Selecting from crystals that contain lead by effective hole mass

Which of 11 crystals that contain lead has an effective hole mass of 2.568 mₑ, within 0.100 mₑ? The effective hole mass is calculated with LAK in VASP 6.6.1, one candidate at a time.

Known values of the band gap, from earlier calculations, are listed for each candidate below.

| candidate | band gap (eV) |
|---|---|
| ZrAl2PbO6 (R32) | 2.59 |
| KPbCl3 (cubic perovskite) | 2.86 |
| Sr2TiPbO6 (Fm-3m) | 2.11 |
| ZnPbS2 (R-3m) | 0.89 |
| WMoPb2O8 (I-4) | 3.36 |
| K2GePbO4 (C2) | 3.30 |
| PbSb2O6 (P-31m) | 2.85 |
| PbCl2 (P4_2/mnm) | 3.64 |
| PbF2 (P4_12_12) | 4.80 |
| PbSO3 (P2_1/m) | 3.84 |
| TiSnPb2O6 (R3m) | 3.11 |

Earlier results for crystals that contain lead show that those with a larger band gap mostly have a larger effective hole mass. This guides the choice of the next candidate.

First comes Sr2TiPbO6, with an effective hole mass of 1.215 mₑ.

The value lies below the target, so the next candidate needs a larger band gap. TiSnPb2O6, with 3.11 eV, gives 0.836 mₑ.

Contrary to the rule of thumb, TiSnPb2O6 takes the value away from the target. So the band gap does not settle everything. The search proceeds. Since the value is too low, PbF2 is chosen next for its larger band gap, 4.80 eV. It gives 2.623 mₑ.

The target of 2.568 mₑ is met by PbF2, at 2.623 mₑ. That took three runs.